Using HSE06 in the unnamed plane-wave code, we look for the biaxial strain in the (001) plane at which MnB (Cmcm) has a net spin moment per atom of 1.29 μB, give or take 0.01 μB. For the structures, we relied on a prior relaxation with PBEsol. The workflow supports runs at 0, +1, +2 and +3 % and at no other settings.

We start at 0 %, which gives 1.25 μB. A first run at the outermost setting gave a value that was too low. The only way to go from there is toward the other end, so we tried +1 % next and got 1.28 μB. That falls within the tolerance, which finishes the search after two runs.